## Search for the thickness of a film with (11-20) faces that gives Ga2CS (R3m) a target surface energy

Sought: the thickness of a film with (11-20) faces at which the surface energy of Ga2CS (R3m) reaches 1.147 J/m², within 0.006 J/m². This is answered by calculations with PET-OMAD-S in UPET 0.3.1. Runs are restricted to the settings 5.3, 7, 8.8 and 10.5 Å.

At 10.5 Å, the first result is 1.023 J/m². The result from the first run, made at one end of the settings, is too low. The search is thus confined to one side, and 8.8 Å follows. The value obtained is 1.040 J/m². The direction was right, the step too short. The next run, at 7 Å, gives 1.045 J/m². The last change moved toward the target without reaching it. At 5.3 Å, further along, 1.147 J/m² is obtained. The target is reached within the tolerance, and the search is stopped.